## Screening crystals that contain antimony for a specified net spin moment per atom

The task is to find, among 9 crystals that contain antimony, a crystal with a net spin moment per atom of 0.62 μB within 0.05 μB. We use PBE in VASP and treat the candidates one by one.

Previous calculations provide the mean nearest-neighbour distance of all candidates, and the following table summarizes them.

```
candidate	mean nearest-neighbour distance (Å)
CoNiSb6 (C2/m)	2.55
TiMn2Co4Sb (P4/nmm)	2.55
Ca2FeSbO6 (P4/mmm)	2.08
MnCu7Sb4 (Amm2)	2.63
InFeCo4NiSb (R3m)	2.53
LuMn2Sb2 (P-3m1)	2.78
NbMnSb2 (P-3m1)	2.74
Ba2GdSbO6 (Fm-3m)	2.25
GdYSb2 (R-3m)	3.11
```

The choice of candidates draws on earlier results for crystals that contain antimony: within this group, a larger net spin moment per atom mostly accompanies a larger mean nearest-neighbour distance.

For CoNiSb6, our first candidate, the calculation yields 0.00 μB. Too low a value calls for a larger mean nearest-neighbour distance. With 2.78 Å, LuMn2Sb2 fits, and its calculation yields 1.60 μB. From a linear estimate through the last two points, the target requires a mean nearest-neighbour distance near 2.64 Å. The nearest remaining candidate is MnCu7Sb4, at 2.63 Å, which gives 0.27 μB. The last two results, joined by a straight line, point to a mean nearest-neighbour distance of about 2.67 Å. Of the candidates left, NbMnSb2 (2.74 Å) comes closest, and its calculation returns 0.89 μB. This search does not reach its target of 0.62 μB. After four runs, the results and the guiding rule confine the mean nearest-neighbour distance of the wanted crystal to values between 2.63 Å and 2.74 Å, a range that no untried candidate occupies. The value nearest to it is 0.89 μB, obtained for NbMnSb2.